**Search among crystals that contain phosphorus for a given effective electron mass**

This search covers 11 crystals that contain phosphorus. It seeks an effective electron mass of 0.058 mₑ (tolerance 0.010 mₑ) and calculates it with HSE06 in VASP 6.6.1 for one candidate at a time. Structural relaxation used a different method, r2SCAN.

The table lists the minimum direct gap of every candidate, taken from earlier calculations.

```
candidate,structure,minimum direct gap (eV)
LaCdPO,R-3m,2.2
AgPO3,R-3,2.9
Al4SbAs2P,P-42m,1.2
B5As4P,R3m,3.4
GaIn2As2P,I-4m2,0.9
Al2PN,Pmc2_1,1.6
Al2InAsP2,P3m1,2.5
Al4Cu2AsPSe4,C222,1.9
Al6SbAs3P2,P3m1,1.2
CuAu2PS4,I-4,1.6
Ga4SbAs2P,P-42m,0.9
```

Among crystals that contain phosphorus, a larger minimum direct gap has mostly gone with a larger effective electron mass in earlier results, and the choice follows this.

LaCdPO is run first and yields 0.477 mₑ. The result exceeds the target, so the search moves to a smaller minimum direct gap: GaIn2As2P (0.9 eV) yields 0.053 mₑ. This is the crystal that was sought, and the search ends.